For YPbPS (P4/mmm), the biaxial strain in the (001) plane was varied to bring the density to 6.21 g/cm³, within 0.02 g/cm³. Each run was an r2SCAN calculation in VASP 6.6.1. Calculations could be done only for the settings -1.2, 0, +1.2 and +2.4 %, and no values between or beyond these were available.

The first setting tried was +1.2 %, and the result was 5.95 g/cm³. At this point the value was too low. From physics, stretching a crystal usually lowers its density. Following this, 0 % was run next and gave 6.08 g/cm³. A straight line through the last two runs reached the target at about -1.2 %. The nearest available setting was -1.2 %, which gave 6.21 g/cm³. This result was close enough to the target of 6.21 g/cm³, and the search was stopped after three runs.

The runs were recorded in the table below in the same order as they were made.

| strain (%) | density (g/cm³) |
|---|---|
| 1.2 | 5.95 |
| 0 | 6.08 |
| -1.2 | 6.21 |